# Searching crystals that contain tin for a wanted maximum zone-centre phonon frequency without LO shift

I am searching 13 crystals that contain tin for a maximum zone-centre phonon frequency without LO shift of 785 cm⁻¹, within 20 cm⁻¹, calculating one candidate at a time with GFN1-xTB in tblite.

Earlier calculations give the following bulk moduli for the candidates:

```
candidate        bulk modulus (GPa)
SiSn (wurtzite)               63.52
Si7SnC8 (Pm)                 198.08
Si5Sn (P2/m)                  78.65
Si3Sn5 (R3m)                  62.26
Si2Sn (I-4m2)                 74.47
Si7Sn (P-4m2)                 81.31
SiGeSn2 (P3m1)                65.22
SiGe2Sn (P-4m2)               72.52
SiGe6Sn3 (R3m)                65.74
Si5SnC6 (R3)                 192.44
Si3Ge2Sn (Imm2)               74.76
Si2Ge7Sn (R3m)                68.11
Ge5Sn7 (P3m1)                 56.87
```

Earlier results for crystals that contain tin show that those with a higher bulk modulus mostly have a higher maximum zone-centre phonon frequency without LO shift. I use this to choose the next candidate.

Starting with SiGe6Sn3, I get a maximum zone-centre phonon frequency without LO shift of 363 cm⁻¹. Too low. I moved to Si5SnC6, whose bulk modulus is higher (192.44 GPa), and got 785 cm⁻¹. Close enough to 785 cm⁻¹. This is the one.